One candidate at a time, r2SCAN calculations in VASP give the ionisation energy of 12 films with (010) faces that contain nitrogen, until one reaches 5.677 eV within 0.100 eV. The candidates and their band gaps, as found in earlier calculations, are these:

```
candidate        crystal structure   film  band gap (eV)
GeSn2N4(010)                P2_1/m  6.6 Å            0.7
KSeCN(010)                    Pbcm  6.7 Å            4.4
Sc5GaN6(010)                  C2/m  9.4 Å            1.3
Al2AsN(010)                     Cm  5.4 Å            1.5
AlGa3PN3(010)                   Cm  5.0 Å            1.7
Ti2N2O(010)                     Cc  5.1 Å            1.9
YSc2AlInN5(010)               Imm2  9.2 Å            1.3
LuScAlN3(010)                 Imm2  9.0 Å            1.0
YGaIn2N4(010)                   Cm  7.1 Å            1.2
SiGeN2O(010)                    Cc  8.5 Å            2.8
Sc4AlN5(010)                  Immm  6.7 Å            0.9
Si2GeN4(010)                P2_1/m  5.9 Å            2.0
```

For films with (010) faces that contain nitrogen, previous calculations show a trend: the band gap and the ionisation energy mostly rise together. A larger band gap therefore suggests a higher ionisation energy. Starting with Sc5GaN6(010), we obtain an ionisation energy of 3.673 eV. This is too low, so a crystal with a larger band gap is next: Si2GeN4(010), with 2.0 eV. It gives 6.374 eV. Based on a straight line through the last two values, the target lies at a band gap of approximately 1.8 eV. The closest candidate not yet calculated is Ti2N2O(010), at 1.9 eV, and its result is 6.086 eV. This is too high, so a crystal with a smaller band gap is next: Al2AsN(010), with 1.5 eV. It gives 4.890 eV. The last two results, joined by a straight line, reach the target at a band gap of about 1.8 eV. Next comes AlGa3PN3(010), the closest left at 1.7 eV, which gives 5.532 eV. No crystal meeting the condition was found in five runs. Taken together with the guiding rule, the results narrow the wanted band gap to the interval between 1.7 eV and 1.9 eV. The untried candidates all lie outside it, so the search ends. The closest value obtained was 5.532 eV, for AlGa3PN3(010).